Finding the strain along [0001] under uniaxial stress that gives YCo5 (P6/mmm) its target mean nearest-neighbour distance

We want the strain along [0001] under uniaxial stress at which the mean nearest-neighbour distance of YCo5 (P6/mmm) comes to 2.4400 Å, give or take 0.0010 Å, and we are finding it with PBEsol in VASP 6.6.1. We can carry out the calculations at -2.25, -1.5, -0.75 and 0 %, and at no other settings.

First up is the run at -0.75 %, which gives 2.4526 Å.

So far the result is too high. Since stretching a crystal usually moves its atoms apart, we moved to -2.25 % next, and that gave 2.4402 Å. This meets the target of 2.4400 Å within the tolerance, and the search is finished.